Among 9 crystals of three elements, I looked for one with a formation energy of -3.36 eV/atom to within 0.09 eV/atom, running SevenNet-0+D3(BJ) in SevenNet on one candidate after the other. For each candidate the mean atomic mass is already available, as listed here.

\begin{tabular}{lrr}
\hline
candidate & structure & mean atomic mass (u) \\
\hline
Ga3InO6 & Pc & 42 \\
MgSnO3 & R-3 & 38 \\
ZrHf3Se8 & P-42m & 105 \\
Si3GeO8 & P312 & 24 \\
AlGaO3 & C2/m & 29 \\
MgHg3Se4 & Pm & 118 \\
ScIn3O6 & R3 & 49 \\
LiAlF4 & Cmmm & 18 \\
YAlO3 & Imma & 33 \\
\hline
\end{tabular}

Earlier results for crystals of three elements show that those with a higher mean atomic mass mostly have a higher formation energy. That guides the choice of the next candidate. The search begins with Ga3InO6, which gives -1.82 eV/atom. Too high. The next candidate is LiAlF4, whose mean atomic mass is lower at 18 u, and it gives -3.35 eV/atom. That result is within the tolerance of the target, so this is the crystal the search was after.